### CdSe (zinc blende): finding the right share of Cd replaced by Mg for a target band gap

This search looks for the share of Cd replaced by Mg that brings the band gap of CdSe (zinc blende) to 3.74 eV (tolerance 0.10 eV). Calculations use DD-r2SCANH in VASP 6.6.1. Structures come from an earlier relaxation with HSE06. The available settings are limited to 0, 25, 50, 75 and 100 %, and the answer must be sought among these.

At 0 % the first run comes out at 1.82 eV. First run was at the edge of the available settings, and the value fell short. That leaves only settings on one side to try. Running 50 % next: 3.07 eV. Drawing a straight line through the last two points puts the target near 77 %. So next is 75 %: 3.75 eV. Good enough. At 75 % the result is 3.75 eV, so we stop here after three runs.